**Which share of As replaced by P gives YAs (rock salt) the wanted transverse speed of sound**

At what share of As replaced by P does the transverse speed of sound of YAs (rock salt) reach 3.542 km/s, within 0.030 km/s? Calculations with PBEsol in VASP answer this. Calculations can be run at 0, 25, 50, 75 and 100 % and at no other settings.

Starting at 25 % gives a value of 3.230 km/s.

The result is too low. With only one point, the direction is unknown. A second run at 75 % gives 3.537 km/s. The result meets the target within the tolerance. No further runs are needed.